Calculations with PBEsol in SIESTA 5.4.2 locate the strain along [111] under uniaxial stress that brings the band gap of ZnTe (zinc blende) to 1.189 eV, within 0.009 eV. Results are available solely for 0, +1, +2 and +3 %.

A first calculation at 0 % yields 1.245 eV. The next run uses +1 % and gives 1.187 eV. It lies on the only remaining side, because the first run, at an extreme setting, was too high. The target of 1.189 eV is thus met within the tolerance. The exact target of 1.189 eV corresponds, by interpolation, to about +0.97 %.